For TiO2 (I4_1/amd), the question is which thickness of a film with (101) faces brings the surface energy to 0.52 J/m², within 0.01 J/m². This is answered by calculations with PBEsol in the unnamed code. Runs are limited to 3.5, 7, 10.5 and 14 Å, and no intermediate settings are available.

We begin at 3.5 Å, which gives 0.48 J/m². A value that is too low at the outermost setting leaves only one direction for the search. The next run therefore used 7 Å, and the value obtained was 0.52 J/m². This lies within the tolerance, and the search is complete after two runs in total.